The question was which of 14 crystals of space group C2/m would reach a formation energy of -1.86 eV/atom, to within 0.07 eV/atom. To answer it, the formation energy was calculated for one candidate after another with LDA, using SIESTA. The following table gives the mean nearest-neighbour distance of the candidates, which had been calculated earlier.

```
candidate   mean nearest-neighbour distance (Å)
NbW6                                      2.707
TiNbMo2                                   2.686
TiSnSe4                                   2.590
YSc2GaN4                                  2.202
TaTe2                                     2.725
TaPtSe2S2                                 2.461
ZrSi3Ge2N8                                1.854
Mo2Se3S                                   2.457
Li2N3                                     1.610
Pb4Te3Se                                  3.115
AgBiO2                                    2.073
Sc2AlN3                                   2.108
PtSnS4                                    2.417
VWSi4                                     2.542
```

For crystals of space group C2/m, earlier results had shown that a larger mean nearest-neighbour distance mostly went with a higher formation energy. The next candidate was chosen with this in mind. First, Sc2AlN3 was calculated, giving a formation energy of -2.22 eV/atom. To bring the value up, a candidate with a larger mean nearest-neighbour distance was needed. The choice was PtSnS4, at 2.417 Å, and its result was -0.60 eV/atom. A linear estimate based on the last two results gave a mean nearest-neighbour distance of about 2.177 Å. The closest remaining candidate, YSc2GaN4 at 2.202 Å, gave -1.90 eV/atom. The result was within the tolerance, so this crystal was the one looked for.